The task is to find, among 12 crystals that contain calcium, a crystal whose band gap is 1.915 eV within 0.200 eV. Calculations with LDA in CP2K treat one candidate after another. Each crystal structure had been relaxed with r2SCAN beforehand.

Each candidate's mean atomic mass is already available, as listed here.

| candidate | mean atomic mass (u) |
|---|---|
| Ca3Ag3SbAs2 (P-62m) | 79.49 |
| CaSe (rock salt) | 59.52 |
| CaAg (Cmcm) | 73.97 |
| Na2CaYCuS4 (P-42m) | 40.75 |
| CaCO3 (Pnma) | 20.02 |
| CaCu2O3 (Pmmn) | 35.86 |
| CaYCu3S4 (P-43m) | 49.76 |
| CaCO3 (Ama2) | 20.02 |
| CaMoO4 (I4_1/a) | 33.34 |
| CaBi2 (Cmcm) | 152.68 |
| CaVAsO6 (Cm) | 29.10 |
| KCaF3 (cubic perovskite) | 27.23 |

Among crystals that contain calcium, a higher mean atomic mass has mostly gone with a smaller band gap in earlier results, and the search uses this.

1. We begin with KCaF3. Its band gap comes out as 6.036 eV.
2. Too high. The next candidate should have a higher mean atomic mass, so we take Ca3Ag3SbAs2 (79.49 u). Its result is 0.000 eV.
3. The last two results, joined by a straight line, reach the target at a mean atomic mass of about 62.91 u. Next comes CaSe, the closest left at 59.52 u, which gives 1.942 eV.

The search stops here, since this crystal meets the requirement. It took three runs.